## What strain along [010] under uniaxial stress gives Si5GeN8 (Pm) the effective hole mass we want?

We want the strain along [010] under uniaxial stress at which Si5GeN8 (Pm) has an effective hole mass of 1.001 mₑ, to within 0.004 mₑ, and we find it with LDA calculations in CP2K. The structures themselves were not relaxed in these calculations. That step had been done earlier with PBEsol. Results can be obtained for -1.2, 0, +1.2 and +2.4 % and nothing in between.

The first run, at 0 %, gives 1.028 mₑ. That lies above the target. To see which way to go, a second run is made at +2.4 %, and it gives 0.991 mₑ.

A straight line through the last two runs reaches the target at about +1.8 %. The nearest available setting is +1.2 %, which gives 1.002 mₑ. This meets the target of 1.001 mₑ within the tolerance, so no further runs are needed. In all, the search took three runs.